# A screen of crystals of space group I4_1md for a chosen density

Which of 13 crystals of space group I4_1md has a density of 6.99 g/cm³, within 0.30 g/cm³? We calculate the density one candidate at a time with PBEsol in Quantum ESPRESSO.

Known values of mean atomic mass for all candidates:

```
candidate	mean atomic mass (u)
NbN	53.46
PdF4	36.48
HfNbCN	74.35
V2SeO2	42.57
SiGeO4	27.45
RhSbO4	48.11
LaIrGe	134.59
ZrNbCN	52.54
WAs	129.38
InIrO4	61.84
LaAlGe	79.51
TaAs	127.94
TiSiO4	23.32
```

Guiding the search is a trend seen earlier in crystals of space group I4_1md, whose members with a higher mean atomic mass mostly show a higher density. For TaAs, the first candidate, the result is 12.44 g/cm³. The value lies above the target. Next is InIrO4, whose mean atomic mass of 61.84 u is lower, and it gives 8.82 g/cm³. A linear estimate based on the last two results gives a mean atomic mass of about 28.42 u. Of the remaining crystals, SiGeO4 is closest at 27.45 u, and its result is 5.28 g/cm³. The linear estimate from the last two results is a mean atomic mass of about 44.06 u. V2SeO2, with 42.57 u, is nearest among those left and gives 4.95 g/cm³. This run on V2SeO2 went the wrong way, showing that mean atomic mass is not the only factor. We continue the search. With the result too low, we turn to ZrNbCN, which has a higher mean atomic mass (52.54 u). Result: 7.61 g/cm³. A straight line through the last two results puts the target at a mean atomic mass of about 50.22 u. Of the candidates left, RhSbO4 comes nearest with 48.11 u, and it gives 7.12 g/cm³. The search is therefore over: this crystal meets 6.99 g/cm³.